# Exercise: adjusting the biaxial strain in the (001) plane to set the density of PdPt (P4/mmm)

We look for the biaxial strain in the (001) plane that brings the density of PdPt (P4/mmm) to 17.06 g/cm³, with a tolerance of 0.01 g/cm³, using PBEsol calculations in VASP 6.6.1. Calculations can only be run at the following settings: -1.5, -1, -0.5 and 0 %.

At 0 %, the first calculation gives 17.01 g/cm³.
At this stage the value is too low. We know that stretching a crystal usually lowers its density, so we move to -0.5 % and obtain 17.06 g/cm³.
The target of 17.06 g/cm³ is met within the tolerance, and the search ends here.